### Finding the pressure that gives Zn2TeSe (P3m1) a chosen maximum zone-centre phonon frequency without LO shift

The question now is at which pressure the maximum zone-centre phonon frequency without LO shift of Zn2TeSe (P3m1) reaches 231.99 cm⁻¹, to within 3.00 cm⁻¹. I answer it with MACE-MPA-0 calculations in MACE. Keep in mind that the only settings I am able to compute are 0, 2, 4, 6 and 8 GPa.

To start, I take 0 GPa and get 189.54 cm⁻¹.
Since the first run sat at the edge of the range and fell short, I can only move in one direction. I take 4 GPa and obtain 220.08 cm⁻¹.
A straight line through the last two runs reaches the target at about 5.6 GPa. The nearest setting available is 6 GPa, which gives 233.10 cm⁻¹.
The result lies within the tolerance of the target, so I am done after three runs.